**Screening crystals of space group I-4 for a target band gap**

Which of 8 crystals of space group I-4 has a band gap of 4.5 eV, within 0.2 eV? To find out, the band gap is calculated with r2SCAN in VASP, one candidate at a time.

From earlier calculations, the volume per atom of each candidate is already known:

\begin{tabular}{lr}
\hline
candidate & volume per atom (Å³) \\
\hline
Ba2WMoO8 & 16.8 \\
ZnGa2Se4 & 24.2 \\
ZnAgAsO4 & 14.6 \\
ZnAl2S4 & 20.8 \\
AlNO4 & 10.9 \\
InTlAg2S4 & 25.1 \\
MgAg2SnSe4 & 27.4 \\
AlCdAgHgTe4 & 33.0 \\
\hline
\end{tabular}

Among crystals of space group I-4, a larger volume per atom has mostly gone with a smaller band gap in earlier results, and the search uses this to pick candidates.

First up is ZnAl2S4, which gives 3.7 eV. The value is below the target, so the next choice is Ba2WMoO8, with a smaller volume per atom of 16.8 Å³, and it gives 4.6 eV. This crystal meets the target, and the search stops here.